Screening films with (10-10) faces for a target electron affinity

This search goes through 10 films with (10-10) faces to find one with an electron affinity of 3.33 eV within 0.04 eV. The calculations use r2SCAN in GPAW, one crystal at a time.

Earlier calculations provide the band gap for every candidate, as summarised below.

| candidate | crystal structure | film | band gap (eV) |
|---|---|---|---|
| SiGe(10-10) | wurtzite | 16.9 Å, H-capped | 0.8 |
| BP(10-10) | wurtzite | 16.5 Å | 0.6 |
| ZnO(10-10) | wurtzite | 5.6 Å | 1.7 |
| ZnPbSeS(10-10) | P6_3mc | 6.8 Å | 2.3 |
| ZnSe(10-10) | P6_3mc | 3.5 Å | 2.7 |
| GaAs(10-10) | wurtzite | 6.9 Å | 1.5 |
| BeS(10-10) | wurtzite | 17.7 Å | 4.0 |
| HgS(10-10) | wurtzite | 14.4 Å | 0.6 |
| InAs(10-10) | wurtzite | 11.2 Å | 0.9 |
| CdTe(10-10) | wurtzite | 4.0 Å | 2.1 |

For films with (10-10) faces, previous results indicate that the electron affinity is mostly smaller where the band gap is larger. This trend is used to choose candidates.

Starting with CdTe(10-10), we obtain an electron affinity of 3.42 eV. The result lies above the target. We therefore move to a larger band gap and calculate ZnPbSeS(10-10) (2.3 eV), which yields 3.31 eV. This crystal is the one sought, and the search ends with two runs in total.